Task: find the biaxial strain in the (0001) plane at which the in-plane stress of CdHgTeS (R3m) reached -1.1 GPa, within 0.2 GPa. Calculations were run with PBE in VASP. We could run the calculations at -3, -1.5, +1.5 and +3 %, and at no other settings.

A first calculation at +1.5 % gave 0.9 GPa. The value so far was too high. Since more stretching needs more tensile stress, the next run used -1.5 %, on the side this pointed to, and gave -1.1 GPa. The search ended here, since the result was inside the tolerance. Total: two runs.